At which share of Si replaced by Ge does the transverse speed of sound of Si (diamond) come to 3.187 km/s? The tolerance is 0.070 km/s. To answer this, I ran r2SCAN calculations in GPAW. We were limited to runs at 0, 25, 62.5, 87.5 and 100 %.

The first run, at 62.5 %, gives 3.775 km/s. The result is above the target. With only one run, the direction is not yet known. A second run at 25 % gives 4.574 km/s.

I drew a straight line through the last two results. It meets the target at about 90 %. The nearest setting is 87.5 %, which gives 3.386 km/s. A straight line through the last two runs reaches the target at about 98 %. The nearest available setting is 100 %. It gives 3.223 km/s. This result is within the tolerance of the target. The search ends here.